For Ba2HfTiO6 (P4/mmm), I searched for the strain along [100] under uniaxial stress that sets its mean nearest-neighbour distance to 2.170 Å, within 0.001 Å, using vdW-DF-cx in SIESTA. The settings available to me were limited to -3.6, -2.4, -1.2 and 0 %.

I began with −3.6 %, which gives 2.151 Å. So far the value was too low. It is well established that stretching a crystal usually moves its atoms apart, so the next setting to try was −2.4 %, and it gave 2.160 Å.

A straight line through the last two runs reaches the target at about −1.1 %. The nearest setting available is −1.2 %, and it gives 2.170 Å. This falls within the tolerance, and I stopped there.